Task: find the pressure that brings the Fermi velocity of CoMo2 (fluorite) to 3.228 ×10⁵ m/s (tolerance 0.010 ×10⁵ m/s). Method: LDA, program: CP2K 2026.2. The crystal structures had been relaxed with PBE beforehand. Only the following settings are available for calculation: 0, 2.5, 5 and 10 GPa.

The first run, at 0 GPa, gives 3.194 ×10⁵ m/s.

The first run used a setting at one end of the range, and its value was too low. Only settings on one side remain, so the next run uses 5 GPa. It gives 3.313 ×10⁵ m/s.

A line through the last two points meets the target at about 1.4 GPa. The run at 2.5 GPa, the nearest setting, yields 3.266 ×10⁵ m/s.

No setting meets the tolerance. The target 3.228 ×10⁵ m/s lies between the results for 0 GPa and 2.5 GPa, which are neighbours, but neither result is close enough. The closest is 0 GPa, with 3.194 ×10⁵ m/s. A straight line between the two results reaches the target at about 1.2 GPa.